Among 9 films with (001) faces, we look for a crystal whose ionisation energy equals 8.4 eV within 0.1 eV. Each candidate is calculated in turn with r2SCAN+rVV10 in the unnamed plane-wave code.

Earlier calculations report the band gap of all candidates, and the table below summarises these values.

| candidate | crystal structure | film | band gap (eV) |
|---|---|---|---|
| NaMgF3(001) | Pnma | 8.0 Å | 6.7 |
| SrGeF6(001) | Fm-3m | 12.6 Å | 6.8 |
| TiO2(001) | I4_1/amd | 7.2 Å | 1.9 |
| ZnGeO3(001) | Pnma | 10.0 Å | 2.0 |
| ZrSiO4(001) | I4_1/a | 10.5 Å | 4.6 |
| BeO(001) | P4_2/mnm | 12.1 Å | 6.1 |
| TaInO4(001) | P2/c | 10.4 Å | 3.3 |
| ZnMoO4(001) | P2/c | 7.3 Å | 2.6 |
| BaMoO4(001) | I4_1/a | 9.5 Å | 4.4 |

Earlier results for films with (001) faces show that those with a larger band gap mostly have a higher ionisation energy, and this trend guides the choice among the candidates.

The search begins with SrGeF6(001), which yields 9.2 eV.

This is too high, so we turn to a crystal with a smaller band gap: ZrSiO4(001), with 4.6 eV, gives 7.7 eV.

The last two results place the target at a band gap of about 5.6 eV on a straight line. Nearest among the remaining crystals is BeO(001) (6.1 eV), which gave 7.3 eV.

With BeO(001), the result moves the wrong way, against the rule of thumb. This means band gap does not account for everything, and we go on with the search. Being below the target, this points to a crystal with a larger band gap, and NaMgF3(001), at 6.7 eV, yields 8.4 eV.

This crystal therefore matches the target of 8.4 eV, and the search stops after four runs.